**Finding the thickness of a film with (0001) faces that gives Rh3Si2 (P-3m1) the density of states near the Fermi level we want**

Our goal here is a density of states near the Fermi level of 0.40 states/eV per atom for Rh3Si2 (P-3m1), within 0.01 states/eV per atom. We vary the thickness of a film with (0001) faces and calculate each setting with PBEsol in VASP 6.6.1. The runs are limited to 5, 10.1, 15.1 and 20.2 Å, and nothing in between.

The first run, at 5 Å, gives 0.58 states/eV per atom. Starting at an end of the range, we get a value that is too high. That leaves one direction to search in. 15.1 Å comes next and gives 0.45 states/eV per atom. The last step helps but doesn't reach the target, so we continue to 20.2 Å. That gives 0.40 states/eV per atom. This one lands close enough to 0.40 states/eV per atom, inside the tolerance, and the search ends.